# Finding a crystal with a chosen defect formation energy among sulfur vacancies

Among 11 sulfur vacancies, we look for one whose defect formation energy comes to 3.36 eV, allowing 0.10 eV either way. We calculate the defect formation energy with PBE+D3(BJ) in VASP 6.6.1, one crystal at a time. Earlier calculations give us the maximum shift of a host atom of every candidate. These values are collected in the following table.

| candidate | crystal structure | defect | max. shift of a host atom (Å) |
|---|---|---|---|
| WMoS4 | P-3m1 | S vacancy (site 3 of 4), cell of 47 atoms | 0.042 |
| ReMoSn2S8 | P3m1 | S vacancy (site 1 of 8), cell of 35 atoms | 0.241 |
| NbMo2Se3S3 | P3m1 | S vacancy (site 1 of 3), cell of 35 atoms | 0.043 |
| WSeS | P-3m1 | S vacancy (site 1 of 2), cell of 35 atoms | 0.040 |
| In4Se3S | P3m1 | S vacancy, cell of 31 atoms | 0.250 |
| TiSn2Se5S | P3m1 | S vacancy, cell of 35 atoms | 0.689 |
| TaMoS4 | P-6m2 | S vacancy (next to 3 Mo), cell of 23 atoms | 0.058 |
| W4Se3S5 | Pm | S vacancy (site 2 of 5), cell of 23 atoms | 0.047 |
| SeS | P2 | S vacancy (next to 2 Se), cell of 23 atoms | 0.431 |
| MoS2 | P6_3/mmc | S vacancy, +1% biaxial strain in the (0001) plane, cell of 23 atoms | 0.038 |
| NbMo3S8 | P-6m2 | S vacancy (site 3 of 4), cell of 35 atoms | 0.072 |

Let us use what is already known about sulfur vacancies. For these crystals, earlier results show that a larger maximum shift of a host atom mostly comes with a lower defect formation energy, and this helps us decide which candidate to try.

First we take the S vacancy in W4Se3S5, for which the defect formation energy is 3.67 eV. To bring the value down, a crystal with a larger maximum shift of a host atom is needed. The S vacancy in NbMo3S8, with a maximum shift of a host atom of 0.072 Å, gives 3.34 eV. This falls within the tolerance, so the search is complete after two runs, and this crystal is our answer.